I want to find, among 15 crystals that contain gallium, one with an elastic constant C33 of 343.8 GPa within 20.0 GPa. Each candidate is calculated separately with PBEsol in VASP 6.6.1.

Here is the formation energy of each candidate as known from earlier calculations.

```
candidate   structure  formation energy (eV/atom)
LiGaHg2Te4        I-4                      −0.357
Al5GaN6            R3                      −1.369
TaGaO4       I4_1/amd                      −2.439
NaGaTe2        I4/mcm                      −0.565
Ga4InN5           I-4                      −0.483
GaCoAgAu         P4mm                      −0.024
AlGaAg2Se4        I-4                      −0.492
Al2GaN3         I-4m2                      −1.204
Ga2Cd3O6          R3m                      −1.340
Ga5Sb2As2P        R3m                      −0.202
Al2Ga3InP6      P-4m2                      −0.411
Sc3GaH12         R-3m                      −0.034
GaBN2             R3m                      −0.601
Ga2TeS2        I4_1md                      −0.566
Y3GaN4           R-3m                      −1.397
```

I choose using a trend from earlier results for crystals that contain gallium: where the formation energy is higher, the elastic constant C33 is mostly lower. My first choice is Ga2TeS2, which gives 51.8 GPa. The result is below the target. Next I try Y3GaN4, whose formation energy is lower (−1.397 eV/atom), and obtain 331.7 GPa. This is the crystal I was looking for, found after two runs.